## Selection of a crystal from films with (11-20) faces that contain oxygen by its ionisation energy

This section identifies a crystal among 13 films with (11-20) faces that contain oxygen whose ionisation energy equals 6.810 eV within 0.100 eV. Each candidate is calculated in turn with PBE in GPAW 26.7.0. Earlier calculations provide the mean nearest-neighbour distance of each candidate, listed in the following table.

| candidate | crystal structure | film | mean nearest-neighbour distance (Å) |
|---|---|---|---|
| Na2TaNbO6(11-20) | R-3 | 11.1 Å | 1.97 |
| ZnGeO3(11-20) | R-3 | 7.6 Å | 1.88 |
| Al2CuAgO4(11-20) | P-6m2 | 5.8 Å | 1.86 |
| Ba2SO(11-20) | P3m1 | 6.9 Å | 2.60 |
| NaCoO2(11-20) | R-3m | 5.9 Å | 1.99 |
| ZnO(11-20) | wurtzite | 9.9 Å | 1.95 |
| AlCuO2(11-20) | P6_3/mmc | 4.3 Å | 1.82 |
| ZnCdO2(11-20) | P3m1 | 5.2 Å | 1.98 |
| PbAs2O6(11-20) | P-31m | 5.0 Å | 1.83 |
| AlInO3(11-20) | R3c | 10.4 Å | 1.93 |
| LaAuO2(11-20) | R-3m | 7.8 Å | 2.10 |
| MgZn2CdO4(11-20) | P3m1 | 5.0 Å | 1.95 |
| MnZnSO(11-20) | P3m1 | 5.5 Å | 2.04 |

The choice of candidates follows a trend seen in earlier results for films with (11-20) faces that contain oxygen. In these, a larger mean nearest-neighbour distance usually comes with a lower ionisation energy.

The first candidate is ZnO(11-20), whose ionisation energy comes out at 6.110 eV. The result lies below the target, which points to PbAs2O6(11-20) with its smaller mean nearest-neighbour distance of 1.83 Å. It yields 6.835 eV. This crystal is therefore the one we look for, and the search ends.